Which of 14 crystals of space group P-6m2 that contain germanium has an elastic constant C44 of 39.7 GPa, within 2.0 GPa? Calculations in MACE with MACE-MPA-0 answer this, one candidate after another.

For each candidate, earlier calculations provide the mean nearest-neighbour distance. The table collects these values.

```
candidate   mean nearest-neighbour distance (Å)
Pd8SiGe3                                 2.5786
SiGe3                                    2.4361
Cr3Co3Ge2                                2.4058
MgGeN2                                   2.0676
VPd4Ge                                   2.5843
Pt4SiGe                                  2.5730
Pd4PtGe                                  2.6185
TaPt4Ge                                  2.6223
GaCo2Pt2Ge                               2.4914
Ni2GeP                                   2.3788
In2CuGeO6                                1.9722
ZnGa2GeO6                                1.9047
Ge3C                                     2.1307
Ti4SiGe                                  2.6145
```

Earlier results for crystals of space group P-6m2 that contain germanium help here. In them, mean nearest-neighbour distance and elastic constant C44 mostly move in opposite directions. The choice of candidate follows from this.

Cr3Co3Ge2 is the first candidate. It gives an elastic constant C44 of 46.3 GPa. The value lies above the target. So the next candidate should have a larger mean nearest-neighbour distance. We take SiGe3, whose mean nearest-neighbour distance is 2.4361 Å. The result is 38.5 GPa. This value is close enough to 39.7 GPa. The search is complete after two runs.